Let's find the thickness of a film with (001) faces at which the ionisation energy of LiAlO2 (P4_12_12) hits 6.333 eV, within 0.009 eV. We use Quantum ESPRESSO with PBEsol for each run. The list of possible settings is short: 4.7, 7.8, 11 and 14.1 Å. Nothing outside that list can be run.

First we try 14.1 Å. The result is 6.361 eV. Starting at the edge of the available settings gave a value above what we want. Nothing lies past that edge, so the search can only continue inward, with 11 Å. That run gives 6.359 eV. Closer, but not there yet. Going further, to 7.8 Å, gives 6.337 eV. This result is close enough to the target of 6.333 eV, which ends the search.

To keep track, this is the full list of runs, in the order they were done.

```
thickness (Å)  ionisation energy (eV)
14.1                            6.361
11                              6.359
7.8                             6.337
```